This section follows a search for the biaxial strain in the (100) plane that brings the mean nearest-neighbour distance of SiGe (Pmma) to 2.412 Å, with a tolerance of 0.002 Å, based on PET-MAD-S 1.6 runs in UPET 0.3.1. Runs are available at -1.2, 0, +1.2 and +2.4 % and at no other settings, which means the setting in question can only be one of these.

The first run, at +1.2 %, gives 2.398 Å. It is known that stretching a crystal usually moves its atoms apart. With the current value too low, this pointed the search toward +2.4 %, and the run there gave 2.413 Å.

The result is within the tolerance of the target, which concludes the search. Between the runs, a value of exactly 2.412 Å would correspond to about +2.32 %.